Finding the pressure that gives TaB2 (P6/mmm) a desired mean nearest-neighbour distance

At which pressure does the mean nearest-neighbour distance of TaB2 (P6/mmm) come to 2.006 Å, within 0.001 Å? We settle this by calculations with PBE in Quantum ESPRESSO. Calculations are available only at the following settings: 0, 2, 4 and 6 GPa.

At 2 GPa, the first run gives 2.001 Å.

With the result too low, we can rely on a simple physical fact: pressure usually brings the atoms closer together. The setting that this suggests next is 0 GPa, and it gives 2.006 Å.

Since this agrees with 2.006 Å within the tolerance, the search is complete after two runs.